This search looks for a crystal with a density of 11.07 g/cm³, within 0.30 g/cm³, among 12 crystals that contain yttrium. The density is calculated with PBE in GPAW, one candidate at a time.

The following table lists the mean atomic mass of the candidates, which is already known.

<table>
<tr><th>candidate</th><th>structure</th><th>mean atomic mass (u)</th></tr>
<tr><td>Y2PTe2Se</td><td>P-3m1</td><td>90.5</td></tr>
<tr><td>YGaN2</td><td>P3m1</td><td>46.7</td></tr>
<tr><td>LaYSc2O6</td><td>P-3m1</td><td>41.4</td></tr>
<tr><td>Y2Ga8Co</td><td>P4/mmm</td><td>72.2</td></tr>
<tr><td>YMn6Sn6</td><td>P6/mmm</td><td>87.0</td></tr>
<tr><td>YRe2GeC</td><td>Cmcm</td><td>109.2</td></tr>
<tr><td>YTiO3</td><td>R3c</td><td>37.0</td></tr>
<tr><td>YGa2Pt2</td><td>I4/mmm</td><td>123.7</td></tr>
<tr><td>YAgS2</td><td>R-3m</td><td>65.2</td></tr>
<tr><td>Y3AlN4</td><td>P-43m</td><td>43.7</td></tr>
<tr><td>YHF2</td><td>P4/mmm</td><td>32.0</td></tr>
<tr><td>Y3BePS4</td><td>P-43m</td><td>48.3</td></tr>
</table>

Earlier results for crystals that contain yttrium show that those with a higher mean atomic mass mostly have a higher density. This guides the choice of candidates. The first candidate is Y3AlN4. Its density comes out as 4.49 g/cm³. Since the value is too low, the next crystal needs a higher mean atomic mass. YGa2Pt2 has a mean atomic mass of 123.7 u. Its calculated value is 11.11 g/cm³. This is the crystal the search was looking for. It was found after two runs.